Screening of crystals of space group Pmm2 that contain phosphorus for a specified effective electron mass

This memo sets out a search among 10 crystals of space group Pmm2 that contain phosphorus for an effective electron mass of 0.156 mₑ within 0.010 mₑ, calculating one candidate at a time with r2SCAN in the unnamed code.

The table below lists the band gap of every candidate, as obtained in earlier calculations.

```
candidate   band gap (eV)
AlGaSbP              0.58
Al2Ga4AsP5           1.76
Al6Sb5P              0.99
Ga6Sb5P              0.30
Al2In4AsP5           1.56
AlTlAsP              0.47
AlGa3Sb3P            0.44
GaIn5SbP5            0.46
Al3BAsP3             1.09
In3As2P              0.35
```

Among crystals of space group Pmm2 that contain phosphorus, a larger band gap has generally gone with a larger effective electron mass in earlier results, and the search is steered accordingly.

We began with AlTlAsP, which gives 0.055 mₑ. This is below the target, so a crystal with a larger band gap was chosen next: Al3BAsP3, whose band gap is 1.09 eV. It gives 0.386 mₑ. From the last two results, a linear estimate puts the target at a band gap of roughly 0.66 eV. Among those left, AlGaSbP is nearest with 0.58 eV. It yielded 0.164 mₑ. This is the crystal sought, and the search ends after three runs.